# Targeting a given band gap within crystals of four elements

Among 9 crystals of four elements, a crystal with a band gap of 3.70 eV, within 0.06 eV, was sought. The band gap was calculated for one candidate at a time with PBE in CP2K 2026.2.

The candidates and their formation energies, as obtained in earlier calculations, are as follows.

| candidate | structure | formation energy (eV/atom) |
|---|---|---|
| Y2ScAlN4 | R3m | −1.5113 |
| Ge2SnS2O4 | P1 | −0.9798 |
| Ti3CoSi3Ge | Pm | −0.4868 |
| ScTaPb2S6 | C2/m | −0.9591 |
| HfTa2Si9C12 | P31m | −0.1119 |
| Zr4Ni3PdSn4 | P-43m | −0.6706 |
| Ti2Ni3PdSi2 | Pmm2 | −0.5870 |
| ZrHfGe2O8 | Pm | −2.4479 |
| Na2TaNbAs4 | C2/m | −0.3991 |

The choice of candidates relied on earlier results for crystals of four elements, in which the band gap is mostly smaller where the formation energy is higher. Starting with Y2ScAlN4, the band gap comes out as 0.28 eV. To raise the result, a candidate with a lower formation energy was selected: ZrHfGe2O8, with −2.4479 eV/atom. It gives 3.69 eV. The result matches the target of 3.70 eV within the tolerance, so this is the crystal sought.